For Zr2AlN (P6_3/mmc), the thickness of a film with (10-10) faces is changed until the surface energy is 2.415 J/m², within 0.006 J/m². All runs are done with PBEsol in Quantum ESPRESSO. Only the values 5.6, 8.4, 11.2 and 14 Å can be sampled in the calculations.

The starting point is 5.6 Å. It gives 2.175 J/m². Run one used the outermost setting, and the value came out too low. The remaining settings are all on one side. The search moved to 8.4 Å. This run gave 2.344 J/m². The last step went the right way but not far enough. The next run is at 11.2 Å, further on, and gives 2.402 J/m². The value moved toward the target but did not reach it. The next run goes further, to 14 Å. It gives 2.417 J/m². This meets the target of 2.415 J/m² within the tolerance. The search ends.